**Matching a target minimum direct gap within crystals of space group Imm2**

The aim is to find, among 9 crystals of space group Imm2, a crystal with a minimum direct gap of 3.073 eV, to within 0.100 eV. Each candidate is calculated in turn with LAK in VASP 6.6.1. All calculations start from structures relaxed with PBE. Known values of the mean atomic mass for the candidates:

```
candidate   mean atomic mass (u)
HfAl2PbO6                     54
Ga2InN3                       49
Ge3SnSe2S2                    70
In2Te3                       122
Al2GaAs2P                     51
Ga2InAs3                      80
ZrHfTi2O8                     41
Ga2InP3                       58
ScTa2GaO8                     50
```

Guide for the choice: in earlier results for crystals of space group Imm2, crystals with a higher mean atomic mass have mostly had a smaller minimum direct gap.

Starting with Ga2InAs3, I obtain 0.657 eV. Since the value falls short, I move to a lower mean atomic mass and choose Ga2InN3 (49 u). The result is 1.263 eV. The result is below the target. Next is ZrHfTi2O8, whose mean atomic mass is lower at 41 u. It gives 3.006 eV. The result is close enough to 3.073 eV. I take this crystal as the answer.